Looking through crystals of 5 elements for a given formation energy

The task is to find, among 15 crystals of 5 elements, one with a formation energy of −2.320 eV/atom (within 0.100 eV/atom). Candidates are calculated one by one using PBEsol in SIESTA.

We have the volume per atom for all candidates from earlier calculations. They are listed here.

| candidate | structure | volume per atom (Å³) |
|---|---|---|
| AlGa2InAsP3 | Ima2 | 22.49 |
| Mg2Ge2SbAs2P | C2 | 25.94 |
| Ni2PdPtSiGe3 | Pm | 14.37 |
| MgSc2ZnAl2O8 | Imm2 | 10.74 |
| Zn4Hg2Te4SeS | C2 | 28.12 |
| Al2GaIn4BSb8 | Cm | 30.49 |
| Mg2Zn2SiGeO8 | Imm2 | 9.97 |
| MgZnCdHgTe4 | Aem2 | 32.83 |
| Cd2Sn5PbTe6Se2 | Fmmm | 29.54 |
| CsRbInAgBr6 | F-43m | 31.95 |
| RbAg3IBrCl2 | P4/mmm | 27.01 |
| Zr3HfAlInN2 | P3m1 | 16.47 |
| CsRbInAgF6 | F-43m | 17.73 |
| In5BSbAs4P | Pm | 26.37 |
| Ba4ZnCu2HgO8 | I4/mmm | 17.47 |

In earlier results for crystals of 5 elements, the formation energy was mostly higher where the volume per atom was larger. This helps decide which candidate to try.

Candidate one is Ni2PdPtSiGe3, which gives −0.433 eV/atom.

Since the result is too high, we turn to Mg2Zn2SiGeO8, which has a smaller volume per atom (9.97 Å³). It gives −2.314 eV/atom.

Found it after two runs. The search ends.